# Search over biaxial strain in the (001) plane for a target density in Al3Ga3As5N (Pmm2)

Calculations with GFN1-xTB in tblite were run to find the biaxial strain in the (001) plane that brought the density of Al3Ga3As5N (Pmm2) to 4.476 g/cm³ within 0.006 g/cm³. The available runs covered -1.6, -0.8, 0, +0.8 and +1.6 %, and nothing in between or beyond.

A first calculation at 0 % returned 4.538 g/cm³. The last result was too high. The next setting, +0.8 %, was chosen on the side indicated by the fact that stretching a crystal usually lowers its density. It gave 4.508 g/cm³. A linear estimate from the last two results put the target at about +1.65 %. The run was made at +1.6 %, the closest setting, and gave 4.480 g/cm³. This was within the tolerance, and the search ended after three runs.